Let us find the pressure at which SnPbTeSe (P4/mmm) reaches a volume per atom of 28.37 Å³, to within 0.09 Å³. We try settings one at a time, calculating each with VASP at the LDA level. The available settings are limited to 0, 1, 2, 3 and 4 GPa.

The first run, at 1 GPa, gives 28.82 Å³.

The value so far is too high. Since pressure lowers the volume per atom, the next setting should be 2 GPa. It gives 28.34 Å³. We are within the tolerance now, and the search stops.